Our goal is a mean nearest-neighbour distance of 2.20 Å, within 0.03 Å, and the candidates are 11 crystals of four elements. Each is calculated separately with PBEsol using GPAW.

Each candidate's mean atomic mass, known beforehand, appears in the table that follows.

| candidate | mean atomic mass (u) |
|---|---|
| HgPb4SeS4 (Cm) | 124 |
| AlW6SiC4 (P-6m2) | 101 |
| Mg2HgSe2S (I-4m2) | 73 |
| AlGaCdTe4 (I-4) | 103 |
| LuFe2B2C (I4/mmm) | 53 |
| BeCd3SeS3 (R3m) | 65 |
| SiGeSn2O8 (P2/m) | 39 |
| Si3Ge3SnC (Pmm2) | 54 |
| Hf3NbAlSi3 (Pm) | 92 |
| Zn2AlCuTe4 (I-4) | 91 |
| LiCrPBr (P3m1) | 42 |

Since earlier results for crystals of four elements show that a higher mean atomic mass mostly goes with a larger mean nearest-neighbour distance, the mean atomic mass of each candidate serves as a guide in choosing which one to try.

1. The search begins with Hf3NbAlSi3, which yields 2.56 Å.
2. Because the last value is too high, the next candidate should have a lower mean atomic mass. Si3Ge3SnC, at 54 u, is chosen and yields 2.21 Å.

This crystal is therefore the one the search was looking for.